**Selecting from crystals that contain zinc by mean nearest-neighbour distance**

We look among 14 crystals that contain zinc for one with a mean nearest-neighbour distance of 1.87 Å, within 0.04 Å. The mean nearest-neighbour distance is calculated for one candidate at a time, with r2SCAN in VASP 6.6.1.

The mean atomic mass is known for every candidate. It is listed below.

| candidate | mean atomic mass (u) |
|---|---|
| ZnFe5 (Cmmm) | 57.43 |
| Zn2CdSeS2 (P3m1) | 64.38 |
| Zn2C (P4_2/mnm) | 47.59 |
| ZnCdC2N4 (P-3m1) | 32.23 |
| ZnBC (P-6m2) | 29.40 |
| ZnAlGaO4 (Imma) | 32.30 |
| Zn3TeSe2 (P6_3mc) | 80.28 |
| Zn3Ag3Pb2 (Pmm2) | 116.77 |
| ZnCdSn4O10 (Amm2) | 50.79 |
| MgZnAl4O8 (Cm) | 23.26 |
| ZnCd2Br4F2 (Pmmm) | 71.98 |
| K4ZnBi2 (C222_1) | 91.39 |
| LuTaZnPt (P4mm) | 154.09 |
| ZnS (R3m) | 48.72 |

The choice follows a trend from earlier results for crystals that contain zinc: where the mean atomic mass is higher, the mean nearest-neighbour distance is mostly larger.

The search begins with ZnFe5, which gives 2.47 Å.

Too high, so a crystal with a lower mean atomic mass is tried: MgZnAl4O8, at 23.26 u, which gives 1.89 Å.

This crystal matches the target of 1.87 Å. No further candidates are needed.